Finding a target effective hole mass among crystals that contain magnesium

Calculations with mBJ in VASP are used to identify which of 13 crystals that contain magnesium reaches an effective hole mass of 1.49 mₑ, within 0.06 mₑ, by taking the candidates one at a time. Before these calculations, the crystal structures had been relaxed with a different method, namely PBEsol.

The band gap of every candidate is already known from earlier calculations, as the following table shows.

| candidate | structure | band gap (eV) |
|---|---|---|
| MgCdO2 | P-4m2 | 2.8 |
| Mg2Zn3CdSe6 | P3m1 | 2.5 |
| Mg2Zn3O5 | Imm2 | 3.2 |
| MgZn3Hg2Te6 | Cm | 1.3 |
| Mg3HgSe4 | P-43m | 2.4 |
| Mg2HfSnO6 | P4/mmm | 3.0 |
| MgHgSe2 | P3m1 | 1.2 |
| MgZn2Se2S | I-4m2 | 3.4 |
| MgZn4CdO6 | P3m1 | 1.6 |
| Mg2Zn3SeS4 | R3m | 3.3 |
| Mg2TiSnO6 | R3 | 4.4 |
| Mg2SnS3 | P-3m1 | 1.6 |
| MgSe | zinc blende | 4.0 |

The choice of candidates is guided by what earlier results show for crystals that contain magnesium, namely that those with a larger band gap mostly have a larger effective hole mass.

1. We start with MgCdO2, for which the calculation gives 1.31 mₑ.
2. Being below the target, the result points toward a larger band gap, so we calculate Mg2Zn3O5 (3.2 eV) and find 1.52 mₑ.

This crystal is therefore the one the search was looking for.